Matching a target effective electron mass within a set of crystals that contain phosphorus

The question here is which of 12 crystals that contain phosphorus has an effective electron mass of 0.312 mₑ to within 0.020 mₑ. We calculate the effective electron mass candidate by candidate with r2SCAN, using VASP 6.6.1.

The following table collects the band gap for each candidate, as obtained in earlier calculations.

```
candidate            band gap (eV)
B3PN2 (Imm2)                 1.036
GaIn5As2P4 (P1)              0.784
AlIn3Sb2P2 (Cmm2)            0.445
Ag5PS4Cl2 (Amm2)             1.844
GaPO4 (I-4)                  5.526
Al5As4P (R3m)                1.739
In2CdSnAs2P2 (Fmm2)          0.446
Mg3AsP (Pmm2)                1.658
Al4As2PN (I-4)               1.293
Mg3Zn3P4 (P-43m)             1.167
ZnSiP2 (I-42d)               1.566
RbSn2P3O12 (R-3)             4.552
```

Among crystals that contain phosphorus, a larger band gap has mostly gone together with a larger effective electron mass in earlier results. This trend guides which candidate we try next.

We begin with Mg3AsP, whose effective electron mass comes out at 0.368 mₑ. This is too high, so we turn to a crystal with a smaller band gap: Mg3Zn3P4, whose band gap is 1.167 eV. It gives 0.501 mₑ. The rule of thumb fails for Mg3Zn3P4, whose result moved away from the target. The band gap is clearly not all that counts, but we keep going. To bring the result down, we pick a crystal with a smaller band gap, namely AlIn3Sb2P2 (0.445 eV), and obtain 0.068 mₑ. A straight line through the last two results puts the target at a band gap of about 0.852 eV. Of the candidates left, GaIn5As2P4 comes nearest, with 0.784 eV, and it gives 0.058 mₑ. The result for GaIn5As2P4 moved away from the target, against the rule of thumb, so the band gap is not all that matters here. We continue the search. Since the value is too low, the next candidate should have a larger band gap. We chose B3PN2, with 1.036 eV, and found 0.329 mₑ. This is within the tolerance of the target value, so this crystal is the one we were looking for, found after five runs.